### Picking from sheets that contain bromine by band gap

Which of these 9 sheets that contain bromine reaches a band gap of 1.346 eV within 0.080 eV? Running them in turn with PBE in VASP 6.6.1. Known from earlier runs: the mean nearest-neighbour distance of each candidate. See the table.

```
candidate       mean nearest-neighbour distance (Å)
LaCBr                                          2.30
CrGaBr6                                        2.52
BiBr3                                          2.90
Mg4I5Br3                                       2.81
Cu2Te4BrCl                                     2.46
Sb2As2I6Br3Cl3                                 2.57
LaGdBr6                                        2.86
InBiBr6                                        2.75
InBr3                                          2.73
```

Earlier results on sheets that contain bromine: mean nearest-neighbour distance and band gap mostly rise together. A larger mean nearest-neighbour distance usually means a larger band gap. This guides which candidate to try.

Run 1 is LaCBr. Its band gap comes out at 0.000 eV. This is below the target, so a crystal with a larger mean nearest-neighbour distance is next: Sb2As2I6Br3Cl3, with 2.57 Å. It gives 2.664 eV. From the last two results, a straight line points to a mean nearest-neighbour distance of about 2.44 Å. Ran Cu2Te4BrCl (2.46 Å): 0.920 eV. Linear estimate for mean nearest-neighbour distance: 2.49 Å. CrGaBr6 is closest among those left, with 2.52 Å. Value 1.688 eV. Result: none. Wanted a crystal with a mean nearest-neighbour distance between 2.46 Å and 2.52 Å. This follows from the results so far and the rule that guided the search. No remaining candidate has a value there. CrGaBr6 was nearest, at 1.688 eV.